Using the unnamed code with r2SCAN, we looked for the thickness of a film with (010) faces at which SiO2 (Pna2_1) attains a mean nearest-neighbour distance of 1.5927 Å, accepting results within 0.0010 Å. Runs are available at 7.1, 10.7, 14.2 and 17.8 Å and at no other settings.

The first run, at 10.7 Å, gives 1.5871 Å. That falls short of the target. To find out which way the setting should move, we ran a second calculation at 14.2 Å, which gives 1.5932 Å. This meets the target of 1.5927 Å within the tolerance, which concludes the search.